Finding the strain along [0001] under uniaxial stress at which AlGaO3 (R32) reaches the wanted density

Using PET-OMAD-S+D3(BJ) in UPET 0.3.1, we search for the strain along [0001] under uniaxial stress at which the density of AlGaO3 (R32) equals 5.30 g/cm³ within 0.01 g/cm³. At present, runs can be done only at 0, +1.2, +2.4 and +3.6 %.

Run 1 at 0 % gives 5.34 g/cm³. The value so far is too high. Since stretching a crystal usually lowers its density, the next run used +1.2 %, which gave 5.30 g/cm³. That lies within tolerance of the target of 5.30 g/cm³. The search ends after two runs.